**Search over pressure for a target volume per atom of FeCoSi4 (R-3m)**

The task is to find the pressure at which the volume per atom of FeCoSi4 (R-3m) reaches 12.330 Å³, within 0.050 Å³. This is determined by calculations with optB88-vdW in VASP. Settings other than 0, 5, 10 and 15 GPa cannot be run.

The search starts at 0 GPa, with a result of 13.021 Å³. So far the value is too high. It is known that pressure lowers the volume per atom. The next setting is therefore 10 GPa, which gives 12.358 Å³. The deviation from the target is within the tolerance, which ends the search.